# The mean nearest-neighbour distance of ScInO3 (R32) as a function of pressure: work so far

Using MACE-MPA-0 in MACE, we search for the pressure that brings the mean nearest-neighbour distance of ScInO3 (R32) to 2.0903 Å, accepting any result within 0.0020 Å. The calculations can be done at 0, 2, 4, 6 and 8 GPa and at no other settings.

A first run at 0 GPa yields 2.1200 Å.

Our current value was too high. Physics helps here: pressure usually brings the atoms closer together. That fixes the side of the next setting, 4 GPa, and the run there gave 2.1027 Å.

From a linear estimate through the last two points, the target lies near 6.9 GPa. We ran the closest available setting, 6 GPa, and obtained 2.0948 Å.

Drawing a straight line through the last two results puts the target at roughly 7.1 GPa. The next run was therefore at 8 GPa, the nearest available setting, and gives 2.0872 Å.

No available setting meets the tolerance. The neighbours 6 GPa and 8 GPa bracket the target of 2.0903 Å, yet both miss it. Of the two, 8 GPa comes closest with 2.0872 Å, and interpolating linearly between them puts the target near 7.2 GPa.